Tuning the minimum direct gap of NbAlO4 (P-4m2) by pressure

We searched for the pressure that brought the minimum direct gap of NbAlO4 (P-4m2) to 2.43 eV, to within 0.01 eV, using optB86b-vdW calculations in VASP. The calculations started from structures that had already been relaxed with PBEsol. Only a fixed set of settings was available for the simulations: 0, 5, 10 and 20 GPa.

The initial run was made at 0 GPa and gave 2.26 eV. An extreme setting opened the search and produced a value below the target. The next step therefore went the only way left, to 5 GPa, where the result was 2.31 eV.

Drawing a straight line through the two latest results suggested about 17.0 GPa. The nearest setting, 20 GPa, gave 2.42 eV. This matched 2.43 eV closely enough, and the search was complete.